Among 11 crystals that contain palladium, one with a volume per atom of 17.23 Å³, within 0.50 Å³, is sought. The volume per atom is obtained with PW91 in SIESTA, one candidate per run. The candidates and their known mean atomic mass are as follows.

```json
[
  {"candidate": "PdTe2 (Pa-3)", "mean atomic mass (u)": 120.54},
  {"candidate": "ScZnAlPd (F-43m)", "mean atomic mass (u)": 60.93},
  {"candidate": "LuPdGe (P6_3mc)", "mean atomic mass (u)": 118.01},
  {"candidate": "LuZnAlPd (F-43m)", "mean atomic mass (u)": 93.44},
  {"candidate": "Fe2Co2NiPd3 (P2/m)", "mean atomic mass (u)": 75.94},
  {"candidate": "CuPd2Sn (P-6m2)", "mean atomic mass (u)": 98.77},
  {"candidate": "MnPd (R-3m)", "mean atomic mass (u)": 80.68},
  {"candidate": "Cs2HgPdCl6 (I4/mmm)", "mean atomic mass (u)": 78.55},
  {"candidate": "Y4AlPd4Bi (P4/m)", "mean atomic mass (u)": 101.73},
  {"candidate": "Ni2PdPtSi4 (Pm)", "mean atomic mass (u)": 66.40},
  {"candidate": "Ga4NiCu4Pd (P4mm)", "mean atomic mass (u)": 69.82}
]
```

For crystals that contain palladium, earlier results link a higher mean atomic mass with a larger volume per atom in most cases. Candidates are picked on that basis.

Starting with Fe2Co2NiPd3, the result is 13.05 Å³.

The result is too low, so the next candidate has a higher mean atomic mass: LuZnAlPd, at 93.44 u. It gives 17.38 Å³.

With this result the target of 17.23 Å³ is met, and the search stops after two runs.